Among 14 films with (010) faces that contain sulfur, we seek one with an ionisation energy of 4.64 eV (within 0.05 eV). Candidates are calculated singly, with r2SCAN in the unnamed code, until one meets this.

Previous calculations provide the mean nearest-neighbour distance of each candidate, and the table below gathers them together.

```json
[
  {"candidate": "Cd4PbS5(010)", "crystal structure": "C2/m", "film": "5.8 Å", "mean nearest-neighbour distance (Å)": 2.66},
  {"candidate": "Mg6Se5S(010)", "crystal structure": "C2/m", "film": "17.2 Å", "mean nearest-neighbour distance (Å)": 2.63},
  {"candidate": "In3BiS6(010)", "crystal structure": "P2_1/m", "film": "5.8 Å", "mean nearest-neighbour distance (Å)": 2.45},
  {"candidate": "PbSO3(010)", "crystal structure": "P2_1/m", "film": "5.3 Å", "mean nearest-neighbour distance (Å)": 1.70},
  {"candidate": "Ga2In2Te5S(010)", "crystal structure": "Cm", "film": "4.2 Å", "mean nearest-neighbour distance (Å)": 2.56},
  {"candidate": "Pb3Se2S(010)", "crystal structure": "Immm", "film": "9.1 Å", "mean nearest-neighbour distance (Å)": 2.95},
  {"candidate": "MgCd4Te4S(010)", "crystal structure": "Cm", "film": "4.6 Å", "mean nearest-neighbour distance (Å)": 2.64},
  {"candidate": "Mg2Zn4Te3S3(010)", "crystal structure": "Cm", "film": "18.5 Å", "mean nearest-neighbour distance (Å)": 2.41},
  {"candidate": "SrSO3(010)", "crystal structure": "P2_1/m", "film": "13.1 Å", "mean nearest-neighbour distance (Å)": 1.74},
  {"candidate": "Ag2S3(010)", "crystal structure": "Fdd2", "film": "12.3 Å", "mean nearest-neighbour distance (Å)": 2.23},
  {"candidate": "Ge2SnTe2S(010)", "crystal structure": "Cm", "film": "8.4 Å", "mean nearest-neighbour distance (Å)": 2.59},
  {"candidate": "Ga4CdBi4S(010)", "crystal structure": "R3m", "film": "4.4 Å", "mean nearest-neighbour distance (Å)": 2.59},
  {"candidate": "TiS2(010)", "crystal structure": "Pca2_1", "film": "11.8 Å", "mean nearest-neighbour distance (Å)": 2.32},
  {"candidate": "Cu2GeS3(010)", "crystal structure": "Imm2", "film": "22.1 Å", "mean nearest-neighbour distance (Å)": 2.23}
]
```

The choice is guided by earlier results for films with (010) faces that contain sulfur, in which those with a larger mean nearest-neighbour distance mostly have a lower ionisation energy.

The first candidate is Cu2GeS3(010), whose ionisation energy comes out as 4.80 eV. The result is above the target. We therefore move to a larger mean nearest-neighbour distance and take TiS2(010) (2.32 Å), which gives 6.05 eV. Contrary to the rule of thumb, TiS2(010) takes us further from the target. Clearly mean nearest-neighbour distance is not the only factor, and we continue. Since the value exceeds the target, the next candidate should have a larger mean nearest-neighbour distance. This is Pb3Se2S(010), at 2.95 Å, which yields 4.62 eV. This is the crystal that was sought, so the search stops after three runs.